Search over biaxial strain in the (001) plane for a chosen band gap of SnSiO4 (Cmmm)

At what biaxial strain in the (001) plane does the band gap of SnSiO4 (Cmmm) come to 2.495 eV within 0.010 eV? I determined this with LDA calculations in CP2K 2026.2. The available runs cover -1.5, -1, -0.5 and 0 % and nothing in between.

At 0 % the result is 2.413 eV. My first run used a setting at one end of the available range, and the value came out too low. That left only the settings on one side. I ran -1 % next, and it gave 2.586 eV. By a linear estimate from the last two runs, the target lies near -0.47 %. I run the closest available setting, -0.5 %, and get 2.499 eV. That is close enough, so no further runs were needed.